# Searching over the share of In replaced by Al for a target band gap in GaIn3P4 (P-43m)

In this example we ask at which share of In replaced by Al the band gap of GaIn3P4 (P-43m) reaches 1.17 eV, within 0.04 eV. We answer the question with calculations using PBEsol in Quantum ESPRESSO 7.5. In the present case, a calculation can be run at 0, 33.3, 66.7 and 100 % only.

A first calculation is made at 100 %. The result is 1.49 eV. Since the first run sat at the edge of the available settings and its value was too high, the remaining settings all lie on one side. Of these, 66.7 % is tried next and gives 1.46 eV. Since the last step brought us closer without reaching the target, we continue in the same direction to 0 %. The result is 0.77 eV. Assuming a straight line through the two most recent points, we expect the target at about 39 %. The run at 33.3 %, the nearest available setting, gives 1.18 eV. The value agrees with the target of 1.17 eV within the tolerance, which concludes the search after four runs.